Finding the biaxial strain in the (001) plane at which Ni2SiGe (P2_1/m) reached the mean nearest-neighbour distance we wanted

We wanted to find the biaxial strain in the (001) plane at which Ni2SiGe (P2_1/m) had a mean nearest-neighbour distance of 2.2963 Å, give or take 0.0020 Å. For that we ran MACE-MPA-0 in MACE 0.3.16. Only the settings -2.4, -1.2, 0, +1.2 and +2.4 % are admissible for the calculations.

Our first try was at 0 %, which came out at 2.3125 Å. At this point the value was too high. We knew that stretching a crystal usually moves its atoms apart, so we moved to -1.2 %, which gave 2.3046 Å. A straight line through the last two runs reached the target at about -2.5 %. The nearest setting available was -2.4 %, and it gave 2.2976 Å. This result was close enough to the target of 2.2963 Å, and the search ended after three runs.